**Screening crystals of space group Fm-3m that contain antimony by minimum direct gap**

Among 11 crystals of space group Fm-3m that contain antimony, the aim was a minimum direct gap of 0.76 eV to within 0.10 eV. Each candidate was calculated in turn with PBE in Quantum ESPRESSO. The mean nearest-neighbour distance of each candidate was known from earlier calculations:

| candidate | mean nearest-neighbour distance (Å) |
|---|---|
| SbF3 | 2.4671 |
| Sr6BiSbN2 | 2.8297 |
| Ba2SbPO6 | 2.0515 |
| Li3Sb | 2.8329 |
| Pb2SbPO6 | 2.0239 |
| K3Sb | 3.6814 |
| Ca2SbPO6 | 1.9905 |
| Sr2AlSbO6 | 2.1104 |
| Cs3Sb | 4.0395 |
| ScPb2SbO6 | 2.1905 |
| Sr2SbPO6 | 2.0149 |

We relied on a trend seen earlier for crystals of space group Fm-3m that contain antimony, where those with a larger mean nearest-neighbour distance mostly had a smaller minimum direct gap.

The first candidate was ScPb2SbO6, with a minimum direct gap of 2.67 eV.

This was too high, so the next candidate had a larger mean nearest-neighbour distance: K3Sb, at 3.6814 Å. It gave 0.74 eV.

This crystal was the one sought, which ended the search.